WMoO6 (Cmmm): setting the volume per atom by changing the pressure

The target is a volume per atom of 14.77 Å³ for WMoO6 (Cmmm), with a tolerance of 0.08 Å³. The pressure is varied, and each setting is calculated with r2SCAN in VASP. Only the values 0, 5, 10 and 15 GPa can be sampled in the calculations.

A first run at 5 GPa yields 14.61 Å³.

The value is too low at this point. We moved to 0 GPa, since pressure lowers the volume per atom. The new value is 15.00 Å³.

We found no setting that fits. 0 GPa and 5 GPa are neighbouring settings, and their results bracket the target of 14.77 Å³. Both fall outside the tolerance. 5 GPa gives the closest value, 14.61 Å³. A straight line between the two results meets the target at about 2.9 GPa.